This search targets a minimum direct gap of 2.566 eV, within 0.090 eV, among 15 crystals that contain tellurium. Each candidate is calculated separately with r2SCAN in VASP. The crystal structures were relaxed beforehand with PBEsol.

The mean atomic mass of each candidate is already known and listed below.

\begin{tabular}{lr}
\hline
candidate & mean atomic mass (u) \\
\hline
SnTe2 (I-42d) & 124.64 \\
Cd4TeSeS2 (P-4m2) & 90.04 \\
Bi3SbTe3Se3 (Cm) & 136.84 \\
Li2AlInTe4 (I-4) & 83.26 \\
SiTe2 (I-42d) & 94.43 \\
Pb6Te3Se2S (C2/m) & 151.33 \\
ZnCd4Te3Se2 (Imm2) & 105.58 \\
Ga2TeS2 (I4\_1md) & 66.23 \\
Cd2Hg2Te2SeS (Pmm2) & 124.03 \\
Y2TeO6 (R-3) & 44.60 \\
CdPbTeS (P3m1) & 119.82 \\
ZnHg2Te3 (I-4m2) & 141.56 \\
CdPbTeSe (P3m1) & 131.55 \\
NaInTe2 (I4/mcm) & 98.25 \\
Pb5TeSe4 (R-3m) & 147.95 \\
\hline
\end{tabular}

Earlier results for crystals that contain tellurium show that a higher mean atomic mass mostly goes with a smaller minimum direct gap, which guides the choice of candidates.

For Li2AlInTe4, the first candidate, the minimum direct gap comes out as 2.388 eV.

The value is too low. Next comes Ga2TeS2, with a lower mean atomic mass of 66.23 u, giving 2.515 eV.

No further candidates need to be examined, since this crystal meets the tolerance.